I am searching 11 crystals that contain aluminium for a formation energy of −0.277 eV/atom, within 0.040 eV/atom, calculating one candidate at a time with PBEsol in Quantum ESPRESSO.

Here is the volume per atom of each candidate, as known from earlier work:

| candidate | structure | volume per atom (Å³) |
|---|---|---|
| Nb2AlC | R3m | 14.33 |
| Al2AsP | P-4m2 | 21.62 |
| AlSbP2Cl2 | P2/m | 21.91 |
| TaAlSe4 | I4_1md | 22.80 |
| AlCu3Rh2O6 | C2/m | 11.00 |
| TiAlN2 | P-4m2 | 11.26 |
| AlGa2SbAs2 | I-4m2 | 24.59 |
| Al5InP2N4 | P3m1 | 13.83 |
| TiNbAlC | P-6m2 | 13.89 |
| CrAlB3 | Cm | 8.96 |
| Al4InSb5 | Cm | 30.08 |

I go by a trend among crystals that contain aluminium: a larger volume per atom usually comes with a higher formation energy. Candidate 1 is TaAlSe4. Result: −0.578 eV/atom. Too low. I moved to Al4InSb5, whose volume per atom is larger (30.08 Å³), and got −0.113 eV/atom. Too high. I moved to AlGa2SbAs2, whose volume per atom is smaller (24.59 Å³), and got −0.264 eV/atom. This is within tolerance, so the search ends here after three runs.